This search looks for a maximum gap near the Fermi level of 0.900 eV, within 0.040 eV, among 10 silver-doped crystals that contain tellurium. Each candidate is calculated in turn, using PBEsol in VASP 6.6.1.

Earlier calculations provide the change in volume per atom for all candidates, as listed here.

| candidate | crystal structure | defect | change in volume (%) |
|---|---|---|---|
| Mg3Zn5Te8 | Pmm2 | Ag-doped, cell of 32 atoms | 0.391 |
| CdTe | zinc blende | Ag-doped, cell of 32 atoms | −0.930 |
| ZnGaInTe4 | I-4 | Ag-doped, cell of 35 atoms | −0.395 |
| Pb2TeSe | R-3m | Ag-doped, cell of 28 atoms | −2.494 |
| MgPb2Te2Se | P3m1 | Ag-doped, cell of 24 atoms | −2.892 |
| Cd4Te3Se | R3m | Ag-doped, cell of 32 atoms | −0.889 |
| ZnBe3Te4 | R3m | Ag-doped, cell of 32 atoms | 1.855 |
| PbTe | rock salt | Ag-doped, cell of 32 atoms | −2.244 |
| MgZn2Te3 | P3m1 | Ag-doped, cell of 24 atoms | −1.045 |
| MgZnTe2 | P-4m2 | Ag-doped, cell of 32 atoms | 0.474 |

The choice follows a trend seen in earlier results for silver-doped crystals that contain tellurium. When the change in volume per atom is larger, the maximum gap near the Fermi level is mostly larger too. Candidate 1 is Ag-doped PbTe, with a result of 0.535 eV. This is too low. So a crystal with a larger change in volume per atom is next: Ag-doped Cd4Te3Se, with −0.889 %. It gives 0.467 eV. Against the rule of thumb, Ag-doped Cd4Te3Se moved away from the target. Other factors than change in volume per atom matter too. We go on. Since the result is too low, we choose Ag-doped MgZnTe2, whose change in volume per atom of 0.474 % is larger. The calculation gives 1.462 eV. Linear estimate: a change in volume per atom of about −0.296 %. Nearest remaining candidate: Ag-doped ZnGaInTe4 (−0.395 %). Result: 0.893 eV. The search is complete. This is the crystal it was looking for.